**Setting the in-plane stress of Al5GaP3N3 (Cm) by biaxial strain in the (001) plane**

Target: an in-plane stress of -1.519 GPa, within 0.200 GPa, for Al5GaP3N3 (Cm). Setting varied: biaxial strain in the (001) plane. Method: PBEsol in VASP 6.6.1. Only the settings -1, -0.5, +0.5 and +1 % can be computed.

A first calculation at +1 % returns 1.728 GPa.
The current value is too high, and more stretching needs more tensile stress. This points to -0.5 % as the next setting. It gives -0.839 GPa.
Drawing a straight line through the last two points puts the target near -0.90 %. At -1 %, the nearest available setting, the value is -1.588 GPa.
That result meets the target of -1.519 GPa within the tolerance. The search stops after three runs.